Suppose a mean nearest-neighbour distance of 1.96 Å is required, within 0.04 Å. Which of 14 crystals of four elements provides it? We calculate candidates one at a time, using CP2K with PBE.

Already available for each candidate is its mean atomic mass, as listed here.

```
candidate   structure  mean atomic mass (u)
ZrHfS2O2         Cmmm                 60.97
PdPtSnBi         P3m1                157.30
ZrHfTiN3         P3m1                 59.93
Rb2InAuBr6      Fm-3m                 96.22
Ti2V2Si3Sn         Pm                 50.07
TiGeSnC          Pmm2                 62.80
W2MoSi5Ge          Cm                 75.19
Ca3BPO3      P6_3/mmc                 26.25
MgSc6CdC2       Fm-3m                 43.05
KScSn2O6         Amm2                 41.75
TiNbAsC           R3m                 56.93
K2LaAlTe4        C2/m                 94.31
Sr2NiWO6        Fm-3m                 51.38
MgAlHC         P4/mmm                 16.08
```

To guide the choice, we use a trend from earlier results for crystals of four elements: those with a higher mean atomic mass mostly have a larger mean nearest-neighbour distance. We begin with KScSn2O6 and obtain 2.12 Å. Too high, then. Next is Ca3BPO3, whose mean atomic mass of 26.25 u is lower, and it yields 1.98 Å. This is the crystal we were looking for, so the search ends.